**Search over biaxial strain in the (001) plane for a chosen volume per atom of ScInN2 (C2/m)**

The volume per atom of ScInN2 (C2/m) was to be brought to 11.766 Å³, within 0.010 Å³, by choosing the biaxial strain in the (001) plane. Each run used LDA in SIESTA. Runs were possible only at -1, -0.5, 0, +0.5 and +1 %.

The search started at 0 %, which gave 11.693 Å³.

It is known that stretching a crystal usually gives it more volume. Because the current value was too low, +0.5 % was chosen next. It gave 11.765 Å³.

As this lay within the tolerance, the search stopped here, having used two runs.